This search concerns HfNiSi (half-Heusler). We want its band gap to come to 0.891 eV, within 0.005 eV, by choosing the strain along [001] under uniaxial stress. Each setting is calculated with HSE06 in VASP. Before these calculations, all structures were relaxed with PBEsol. The calculations can be done only at 0, +0.75, +1.5 and +2.25 %.

At +0.75 %, the first run gives 0.856 eV.

This value is too low. One run does not show which way to go. So we make a second run at +1.5 %. It gives 0.828 eV.

By a straight line through the last two points, the target lies at about -0.19 %. We run at 0 %, the nearest setting. This gives 0.894 eV.

The result agrees with 0.891 eV within the tolerance. The search ends after three runs.